We search for the pressure that sets the volume per atom of MgF2 (rutile) to 10.94 Å³ within 0.03 Å³. Each run uses PBE in SIESTA. Calculations are available only at 0, 2, 4 and 6 GPa.

Our first run uses 0 GPa and returns 11.63 Å³. The current result is too high. It is known that pressure lowers the volume per atom. This points to 2 GPa, which yields 11.37 Å³. Fitting a straight line to the last two points gives roughly 5.3 GPa. The nearest setting we can use is 6 GPa. It returns 10.96 Å³. The target, 10.94 Å³, is thus met within the tolerance. In total the search took three runs.